The aim is to find the biaxial strain in the (001) plane at which Ti2W5 (Fmmm) has a volume per atom of 15.303 Å³ to within 0.020 Å³. Each run is a PBEsol calculation in VASP. Only -2.25, -1.5, -0.75 and 0 % can be used as settings for the runs.

Starting from 0 % gives 15.678 Å³. Because stretching a crystal usually gives it more volume, a value that is too high points to -1.5 % as the next setting. That run gives 15.420 Å³. A straight line through the two latest results crosses the target at roughly -2.18 %. With -2.25 % as the nearest available setting, the run gives 15.291 Å³. This meets the target within the tolerance, which ends the search.

The table gives every run in the order of execution.

| strain (%) | volume per atom (Å³) |
|---|---|
| 0 | 15.678 |
| -1.5 | 15.420 |
| -2.25 | 15.291 |